## Share of Ga replaced by B needed for a given mean nearest-neighbour distance in AlGaIn2Sb4 (Cm)

At what share of Ga replaced by B does the mean nearest-neighbour distance of AlGaIn2Sb4 (Cm) come to 2.54 Å, within a tolerance of 0.01 Å? Calculations with MACE-MPA-0 in MACE 0.3.16 are used to find out. Calculations for this entry are available only at 0, 33.3, 66.7 and 100 %.

Starting at 0 %, the calculation gives 2.73 Å. Too high at the extreme setting, so the next run moves inward. At 33.3 % the result is 2.65 Å. A straight line through the last two runs reaches the target at about 79 %. The nearest available setting is 66.7 %, which gives 2.59 Å. A linear estimate from the last two results puts the target near 95 %, so the next run is at 100 %, the closest setting available, and gives 2.54 Å. The result lies within the allowed deviation from the target, so the search ends after four runs.